### Control of the minimum direct gap of ZrSnPb2O6 (Pmm2) through the biaxial strain in the (010) plane

Using GLLB-SC in GPAW, we searched for the biaxial strain in the (010) plane at which ZrSnPb2O6 (Pmm2) has a minimum direct gap of 4.11 eV, within 0.02 eV. Structural relaxation had been done with PBEsol before these calculations. Only 0, +1.2, +2.4 and +3.6 % are available as settings for the runs.

A first calculation at 0 % yields 4.27 eV.
The first run, at one end of the range of settings, gave a value above the target. All remaining settings lay on one side of it. We therefore ran +1.2 % next, which gave 4.10 eV.
This is within the tolerance, and the search ends.
From interpolation between the runs, we estimate that 4.11 eV is met exactly at about +1.13 %.